Goal: a lattice parameter c of 10.079 Å for HfSiO4 (P-3m1), within 0.001 Å, by varying the pressure. All runs use CHGNet 0.3.0 in the chgnet package. The available settings are 0, 0.5, 1 and 2 GPa. Runs at other settings are not possible.

The first run, at 0 GPa, gives 10.087 Å. So far the value is too high. Given that pressure usually shortens the lattice parameters, 1 GPa is run next and produces 10.076 Å. The linear estimate from the last two runs is about 0.73 GPa. The next run uses the nearest available setting, 0.5 GPa, and gives 10.079 Å. With this result inside the tolerance, the search for 10.079 Å is complete.